**Thickness of a film with (110) faces as a control on the mean nearest-neighbour distance of PbTe (rock salt)**

Using PBEsol in GPAW 26.7.0, we searched for the thickness of a film with (110) faces giving a mean nearest-neighbour distance of 3.034 Å for PbTe (rock salt), to within 0.004 Å. Runs were possible only at 4.6, 9.1, 13.7 and 18.2 Å.

The first run, at 18.2 Å, gave 3.078 Å. Because the first run, at an extreme setting, already gave a value that was too high, the search could only move in one direction. 9.1 Å came next and gave 3.032 Å. This met the target of 3.034 Å within the tolerance after two runs in total.